Which of 10 crystals that contain oxygen has an effective electron mass of 0.59 mₑ, within 0.02 mₑ, was determined by calculating the effective electron mass of the candidates one by one with BEEF-vdW in VASP. The following table lists the candidates together with their band gap, taken from earlier calculations.

```
candidate           band gap (eV)
Sr2PbO4 (I4/mmm)            1.185
Sr2SiGeO6 (P4/mmm)          0.755
Y2CuAgO4 (P-3m1)            1.922
Ca2ScTaO6 (Fm-3m)           3.236
LuBiO4 (I4_1/a)             0.622
CaBiAsO6 (P312)             1.463
LuSbO4 (I4_1/a)             2.208
CO2 (Pnma)                  6.474
Lu2TaN3O (Immm)             0.373
ScAuO2 (R-3m)               1.821
```

Earlier results for crystals that contain oxygen show that those with a larger band gap mostly have a larger effective electron mass. This trend was used to guide the choice of candidates.

A value of 0.42 mₑ was obtained for the first candidate, Sr2PbO4. The result lay below the target. Accordingly, a candidate with a larger band gap was selected, namely LuSbO4 (2.208 eV), which gave 0.35 mₑ. The result for LuSbO4 moved away from the target, contrary to the rule of thumb, which indicates that the band gap is not the only factor. The search was nevertheless continued. As the value was too low, Ca2ScTaO6 was taken next because of its larger band gap of 3.236 eV. A value of 0.59 mₑ was obtained. This crystal is therefore the one that was sought, and the search was ended.